Which of these 16 crystals that contain tungsten has a formation energy of -0.98 eV/atom, within 0.04 eV/atom? I calculate the formation energy one candidate at a time, with PBE+D3(BJ) in GPAW 26.7.0. Earlier calculations give the volume per atom of each candidate:

```
candidate    structure  volume per atom (Å³)
V2ReWS8          P-6m2                16.659
ReWTe4              Pm                24.506
TaW3S8           P-6m2                17.719
NbWTe2SeS         P3m1                21.829
VW3Se6S2            Pm                18.943
WS3             P4/nmm                28.353
NbWS4             Pmma                18.031
Nb2W2Te3Se5         Pm                22.062
ReW2MoSe8         P3m1                19.614
W2Sn2Se7S           Pm                24.870
TaWTe2Se2        P-6m2                22.334
ReWSe4           P-6m2                19.477
TiWMo2Se8        P-6m2                19.996
HfTi2WS8         P-6m2                18.852
W4Se5S3             Cm                18.908
WMoSe4            C2/m                19.747
```

Among crystals that contain tungsten, a larger volume per atom has mostly gone with a higher formation energy in earlier results. This guides my choice. I begin with Nb2W2Te3Se5 and get a formation energy of -0.52 eV/atom. Too high. Moving to a smaller volume per atom, the next choice is TaW3S8 (17.719 Å³), which yields -1.01 eV/atom. This crystal fits, which ends the search.